This page records a search among 13 crystals of space group Cm for a band gap of 2.7 eV, with a tolerance of 0.1 eV. Each candidate is calculated in turn with HSE06@PBE in GPAW. Before these calculations, all structures had been relaxed using PBE. The table below gives the mean atomic mass of each candidate, which is already known.

```
candidate      mean atomic mass (u)
InBN2                         38.41
ZnCd3Te4                     114.13
SiGe3                         61.49
ZnAlGa3CdO8                   38.71
Al2Ga4SbAs2P3                 58.12
LuAl2GaO6                     39.47
ZnSn2O3                       58.47
Tl6SbAsO6                    108.50
Al2B2PN3                      18.57
HfSi4C5                       35.09
Zn6SnTe6Se                    96.83
Al5GaAs3P3                    43.53
Al3Ga2Sb3As2                  73.55
```

For crystals of space group Cm, previous results suggest that the band gap is usually smaller when the mean atomic mass is higher. This steers the search. A first calculation, for HfSi4C5, yields a band gap of 2.1 eV. The value falls short of the target, which points to a lower mean atomic mass. The next candidate is Al2B2PN3, with 18.57 u, giving 2.6 eV. That makes this the crystal we were after, and the search is complete.